**Which of the crystals that contain tantalum reaches the wanted maximum zone-centre phonon frequency without LO shift**

The aim here is to find which of 11 crystals that contain tantalum has a maximum zone-centre phonon frequency without LO shift of 851.0 cm⁻¹ within 20.0 cm⁻¹, calculating the maximum zone-centre phonon frequency without LO shift with SevenNet-0 in SevenNet 0.13.0 for one candidate at a time. For every candidate, the table below gives the mean atomic mass, which was known beforehand.

```
candidate           mean atomic mass (u)
Ta2CO (P-6m2)                         97
TaNb2VN4 (P4/mmm)                     59
TaNb2Al7Co2 (Cm)                      56
Sr2TaSnO6 (P4/mmm)                    57
TaNb5N6 (Imm2)                        61
TiTaO4 (Cmc2_1)                       49
Ta2PdO6 (P-42_1m)                     63
TaMnMoP3 (R3)                         71
TaCrCN (Pmm2)                         65
ScTaO4 (Cmc2_1)                       48
TaNbAsP (Imm2)                        95
```

The choice of candidates was guided by a trend seen earlier for crystals that contain tantalum: where the mean atomic mass is higher, the maximum zone-centre phonon frequency without LO shift is mostly lower.

TaCrCN is taken first, and its maximum zone-centre phonon frequency without LO shift comes to 575.2 cm⁻¹.

The value is too low, which points to a crystal with a lower mean atomic mass, and TiTaO4, whose mean atomic mass is 49 u, yields 839.7 cm⁻¹.

This is the crystal that was sought, and the search ends here.